The aim is to find the pressure that brings the minimum direct gap of HfO2 (P2_1/c) to 6.033 eV, with a tolerance of 0.020 eV. Runs were done with HSE06@PBE in GPAW 26.7.0. All structures were relaxed with PBEsol before these calculations were carried out. Runs can only be performed at the following settings: 0, 3, 6 and 9 GPa.

The first run, at 0 GPa, gives 5.972 eV.
3 GPa was taken next, giving 6.045 eV. This follows because the first run, made at an extreme setting, was too low, so only settings on one side were left.
This falls within the tolerance, so the search is complete after two runs.